The task was to find the strain along [001] under uniaxial stress that brought the volume per atom of GaMo3 (Pm-3n) to 15.03 Å³, within 0.01 Å³. Each run was an r2SCAN calculation done in VASP. We could only run calculations at -1.5, -0.75, 0, +0.75 and +1.5 %, so we limited the search to these settings.

At 0 %, the first calculation gave 15.09 Å³. We were too high at this stage. Since stretching a crystal usually gives it more volume, we moved to -0.75 %, on the side that should correct this. That run gave 15.03 Å³. That was close enough, and the search ended here.